# Screening of crystals of space group Cmmm by minimum direct gap

To identify which of 11 crystals of space group Cmmm had a minimum direct gap of 3.4 eV within 0.1 eV, the candidates were calculated individually with HSEsol in VASP. The atomic positions and cell shapes were taken from an earlier relaxation with PBE.

The mean atomic mass of each candidate was already known and is listed in the following table.

```
candidate  mean atomic mass (u)
HfSnO4                     60.2
Y2ScTaO7                   46.9
ZrSnO4                     45.7
TiSnO4                     38.4
Sc3InN4                    38.2
HfSiO4                     45.1
NaLaHf2O6                  61.5
ScNbN2O                    36.4
ScSbO4                     38.5
La2ScTaO7                  56.0
NaLaTi2O6                  35.4
```

In earlier results for crystals of space group Cmmm, crystals whose mean atomic mass was higher mostly also had a larger minimum direct gap. Candidates were chosen with this in mind. For La2ScTaO7, the first candidate, the calculated minimum direct gap was 4.2 eV. The value lay above the target, so the search moved to a lower mean atomic mass. For Y2ScTaO7, with 46.9 u, the calculation gave 4.8 eV. For Y2ScTaO7, the result moved in the wrong direction, so the mean atomic mass alone did not determine the outcome. To lower the result, a candidate with a lower mean atomic mass was selected, namely NaLaTi2O6 (35.4 u). It gave 3.4 eV. This crystal satisfied the requirement of 3.4 eV, and the search closed after three runs.